Calculations with PBEsol, carried out in the unnamed plane-wave code, are used to find the biaxial strain in the (001) plane that brings the strain normal to the plane of Ti2WMoSi4 (Pmm2) to -3.1 %, within 0.4 %. Of all possible settings, only -3, -1.5, +1.5 and +3 % are covered by calculations.

At -3 %, the starting point, the result is 4.5 %.

Given that a crystal that is stretched in a plane usually gets thinner across it, and that the present result is too high, the search continues with +1.5 %. The value there is -1.5 %.

The last two runs, joined by a straight line, point to roughly +2.7 %. +3 % is the closest setting available and yields -2.9 %.

That result meets the target of -3.1 % within the tolerance, so no further runs are needed.